Among 9 crystals of space group P4/nmm, I want one whose elastic constant C12 is 53.10 GPa, within 2.00 GPa. I run PBE in VASP, one candidate after another.

Known mean nearest-neighbour distances of the candidates, from earlier calculations:

```
candidate  mean nearest-neighbour distance (Å)
BaZnAsF                                  2.632
NaLiTe                                   2.931
MoSiAs                                   2.571
BaZnSbF                                  2.729
CoAg                                     2.569
BaZnNF                                   2.390
BaZnPF                                   2.578
YInN2                                    2.308
YScN2                                    2.259
```

For crystals of space group P4/nmm, I know from earlier results that the elastic constant C12 is mostly lower when the mean nearest-neighbour distance is larger. I pick candidates accordingly. First candidate: BaZnSbF. Result: 27.63 GPa. Below target. The next choice is BaZnPF, with a smaller mean nearest-neighbour distance of 2.578 Å, giving 26.50 GPa. The result for BaZnPF moved away from the target, against the rule of thumb. So the mean nearest-neighbour distance is not all that counts. I continue. To raise the value, BaZnNF is calculated (mean nearest-neighbour distance 2.390 Å, smaller): 53.83 GPa. This crystal fits, which ends the search.